**Screening of crystals of space group R3m for a target effective electron mass**

Sought: which of 9 crystals of space group R3m has an effective electron mass of 0.447 mₑ, within 0.010 mₑ. The effective electron mass is calculated with PBEsol in SIESTA 5.4.2, one candidate at a time.

The candidates and their minimum direct gap, taken from earlier calculations:

| candidate | minimum direct gap (eV) |
|---|---|
| ZnCd3Se2S2 | 0.706 |
| Sr2ClF3 | 5.947 |
| Ba2ClF3 | 6.066 |
| SiSnC2 | 2.088 |
| MgCd3SeS3 | 1.514 |
| Sc2GaIn2N5 | 1.839 |
| Ca2ClF3 | 5.978 |
| NaYTeSe | 2.146 |
| MgZn3O4 | 1.192 |

The choice was guided by earlier results for crystals of space group R3m: where the minimum direct gap is larger, the effective electron mass is mostly larger as well.

The first candidate is MgCd3SeS3, with an effective electron mass of 0.151 mₑ. Below target, so the next candidate has a larger minimum direct gap: Sr2ClF3 at 5.947 eV, giving 0.492 mₑ. To bring the result down, NaYTeSe is calculated next, with a smaller minimum direct gap of 2.146 eV. It gives 0.448 mₑ. This crystal meets the target. The search was completed in three runs.